Selecting from crystals that contain barium by elastic constant C12

Which of 10 crystals that contain barium has an elastic constant C12 of 79.1 GPa, within 3.0 GPa? We compute the elastic constant C12 one candidate at a time with MACE-MPA-0 in MACE 0.3.16.

The table lists the mean nearest-neighbour distance of each candidate, taken from earlier calculations.

```
candidate                  mean nearest-neighbour distance (Å)
Ba4Se3O (Pm-3m)                                           3.24
Ba4ScTa2SbO12 (P4/mmm)                                    2.20
Ba2HfTe4 (I4/mmm)                                         3.01
BaPbO2 (R-3m)                                             2.31
BaB6 (Pm-3m)                                              1.94
Ba3Zr2TiO9 (P4/mmm)                                       2.23
BaPbO3 (cubic perovskite)                                 2.36
BaSrZr2O6 (Fm-3m)                                         2.29
Ba3TaSn2O9 (P4/mmm)                                       2.23
BaPbSO2 (P4/mmm)                                          2.49
```

Earlier results for crystals that contain barium show that those with a larger mean nearest-neighbour distance mostly have a lower elastic constant C12, which guides the choice.

1. Starting with Ba4ScTa2SbO12, the elastic constant C12 comes out as 83.6 GPa.
2. Since the value is too high, we pick BaSrZr2O6 with its larger mean nearest-neighbour distance (2.29 Å) and obtain 79.8 GPa.

That is within tolerance. This crystal is the one looked for, and the search ends.